### Sc3CoC4 (Immm): tuning the density of states near the Fermi level through the biaxial strain in the (001) plane

Calculations with PBEsol in Quantum ESPRESSO 7.5 are used to find a biaxial strain in the (001) plane for Sc3CoC4 (Immm). At that setting, the density of states near the Fermi level should equal 0.426 states/eV per atom within 0.006 states/eV per atom. Only the settings 0, +1.5, +3 and +4.5 % can be computed. Values between them are not available.

A first calculation at 0 % yields 0.377 states/eV per atom. The value from the first run is too low. That run used the outermost setting, so nothing lies further in that direction. We therefore turn to +3 %, and obtain 0.427 states/eV per atom. This is within the tolerance. No further run is needed. An interpolation between the runs places the exact value of 0.426 states/eV per atom at about +2.94 %.